## Exercise: the share of Ga replaced by In that gives Ga4Sb3P (Amm2) a chosen volume per atom

Problem: for Ga4Sb3P (Amm2), which share of Ga replaced by In brings the volume per atom to 27.267 Å³ within 0.300 Å³? Each trial is a MACE-MPA-0 calculation in MACE 0.3.16. The available settings are limited to 0, 25, 50, 75 and 100 %.

The first run, at 100 %, gives 33.624 Å³. Result of the first run: too high, at the end of the range. Hence the search continues on the one remaining side, with 75 %, which gives 32.261 Å³.

Still short of the target in the right direction, we move further to 50 %. It yields 30.443 Å³. A straight line through the last two runs reaches the target at about 6 %. The nearest available setting is 0 %, which gives 27.460 Å³. The result meets the target 27.267 Å³ within the tolerance, so no further run is needed.